Target: a density of 9.1 g/cm³, within 0.2 g/cm³. Candidates: 9 crystals that contain cobalt. Method: PET-OMat-S in UPET, one calculation per candidate. The table below gives the known mean atomic mass of each candidate.

```
candidate                mean atomic mass (u)
AlCo (P2_13)                             43.0
Mn2FeCoNi10Pd2 (I4/mmm)                  64.0
CoCuRu2 (P-6m2)                          81.2
HfCoF6 (Fm-3m)                           43.9
VCo2Si6 (P-3m1)                          37.5
AlCo3C (Pm-3m)                           43.2
TiCoNiCu (P4mm)                          57.3
VCo2Ir2Ge (P-6m2)                       104.3
ScCo3C (Pm-3m)                           46.8
```

Previous results for crystals that contain cobalt point to a simple pattern. Where the mean atomic mass is higher, the density is mostly higher as well, and the search follows that.

For the first candidate, ScCo3C, the calculated density is 7.0 g/cm³. That is too low, so a crystal with a higher mean atomic mass is next: TiCoNiCu, whose mean atomic mass is 57.3 u. It gives 7.8 g/cm³. A straight line through the last two results puts the target at a mean atomic mass of about 74.4 u. Of the crystals left, CoCuRu2 comes nearest, at 81.2 u, and gives 10.6 g/cm³. Joining the last two results with a straight line suggests a mean atomic mass near 68.4 u. Among those left, Mn2FeCoNi10Pd2 is nearest with 64.0 u. It comes out at 9.0 g/cm³. That is a match, which ends the search after four runs.